Which of the crystals that contain gallium has the wanted elastic constant C44

The target is an elastic constant C44 of 22.03 GPa, within 2.00 GPa. The candidates are 12 crystals that contain gallium. They are calculated one after the other with MACE-MPA-0 in MACE 0.3.16. Below are the candidates with their mean nearest-neighbour distance, taken from earlier calculations.

| candidate | structure | mean nearest-neighbour distance (Å) |
|---|---|---|
| GaAg2BiO4 | P-3m1 | 2.1322 |
| Ca2GaOsO6 | Fm-3m | 2.1131 |
| GaInAg2S4 | I-42m | 2.4103 |
| YScGa2O6 | R3 | 2.0333 |
| TbGaCd2 | Heusler | 3.0929 |
| GaIn2SbAs2 | I-4m2 | 2.6447 |
| AlGaBi2 | P3m1 | 2.7728 |
| MgAl2Ga | I-4m2 | 2.9300 |
| Al6GaBiAs6 | R3m | 2.4908 |
| Ga3AlAs4 | P-43m | 2.4783 |
| Y2GaTlO6 | R3 | 2.1060 |
| ScAlGaBiO6 | R3 | 1.9977 |

We rely on a trend seen in crystals that contain gallium. There, the elastic constant C44 is mostly lower when the mean nearest-neighbour distance is larger. The trend applies only to crystals that contain gallium. The first candidate is YScGa2O6. Its elastic constant C44 comes out at 58.61 GPa. Since the result is too high, the next choice is AlGaBi2, with a larger mean nearest-neighbour distance of 2.7728 Å. The calculation gives 15.69 GPa. A straight line through the two latest results hits the target at a mean nearest-neighbour distance of roughly 2.6636 Å. The best match left is GaIn2SbAs2 with 2.6447 Å. Its value is 30.45 GPa. The search ends without a match. The results so far and the search rule place the wanted mean nearest-neighbour distance between 2.6447 Å and 2.7728 Å. None of the untried candidates falls in that range. The closest result was 15.69 GPa, for AlGaBi2.